Sought: the number of layers that gives AuBr (P4_2/ncm) an electron affinity of 2.926 eV ± 0.020 eV. Method: PBE0@PBE. Program: GPAW 26.7.0. Structures: relaxed with r2SCAN+D3(BJ) prior to the calculations reported here. Calculations are available only at 1, 2, 3 and 4 layers.

At 4 layers, the calculation yields 2.967 eV. Run 1 was placed at a boundary setting and returned a value above the target. All remaining candidates lie on one side of it. The next run, at 2 layers, returned 2.833 eV. The target lies between the results at 2 layers and 4 layers, so the next run is at 3 layers, between the two. It gives 2.923 eV. This satisfies the tolerance for the target value 2.926 eV, and the search ends after three runs.